Using GPAW with r2SCAN, the band gap is calculated for one of 10 crystals of space group Imm2 after another, until one comes within 0.070 eV of 0.895 eV. The crystal structures were relaxed with PBE before these calculations.

Each candidate's mean atomic mass is already available, as listed here.

```
candidate,mean atomic mass (u)
Al3Ga2As3P2,50.7
Ga5AsP4,54.7
B5SbP4,30.0
NaGaCuS3,42.1
Ga2SbAsP2,66.3
Na2LiN3O6,15.9
Ge9Sn,77.2
Al5SbP4,38.1
Ga5SbP4,59.4
YAlGaN3,37.9
```

In earlier results for crystals of space group Imm2, the ones with a higher mean atomic mass mostly had a smaller band gap. This serves as a guide for the search. The first crystal calculated is Ge9Sn. Its band gap is 0.000 eV. Since the result is below the target, a crystal with a lower mean atomic mass comes next. Ga5SbP4, at 59.4 u, gives 0.933 eV. So this is the crystal in question, and the search stops after two runs.